Among 13 crystals of space group C222 that contain oxygen, one is sought with a band gap of 2.4 eV, within 0.2 eV. Since each band gap must be calculated with LDA in GPAW 26.7.0, the candidates are taken one by one. The geometries entering these calculations come from an earlier relaxation with PBEsol.

Each candidate's mean atomic mass is available beforehand and is shown in the table.

```
candidate  mean atomic mass (u)
TiSi2O6                    22.2
Ti3VO8                     26.9
Si2GeO6                    25.0
Hf3VO8                     59.5
Hf2TiVO8                   48.6
Sn2CO6                     38.4
SnC2O6                     26.5
WSi2O6                     37.3
Si2SnO6                    30.1
TaNb3O8                    49.0
TiGe2O6                    32.1
ZrSi2O6                    27.0
Ge2SnO6                    40.0
```

In earlier results for crystals of space group C222 that contain oxygen, the mean atomic mass and the band gap mostly move in opposite directions: a higher mean atomic mass goes with a smaller band gap. This is used to select the next candidate.

Starting with Si2GeO6, the band gap is found to be 4.5 eV. The value is above the target, which points to a higher mean atomic mass. Accordingly, Sn2CO6 (mean atomic mass 38.4 u) is calculated and gives 1.6 eV. The last two results indicate, by a linear estimate, a mean atomic mass of roughly 34.7 u. Among those left, WSi2O6 with 37.3 u is nearest, and its result is 0.2 eV. This departs from the rule of thumb: WSi2O6 lies further from the target. The mean atomic mass is thus not the only factor, and the search proceeds. Since the value lies below the target, Ti3VO8 follows, with its lower mean atomic mass of 26.9 u. It yields 0.0 eV. The calculation for Ti3VO8 does not follow the rule of thumb, since it moved away from the target. The mean atomic mass alone is therefore not decisive, and the search continues. Since the value lies below the target, SnC2O6 follows, with its lower mean atomic mass of 26.5 u. It yields 2.3 eV. This agrees with the target of 2.4 eV within the tolerance, which identifies the crystal sought after five runs.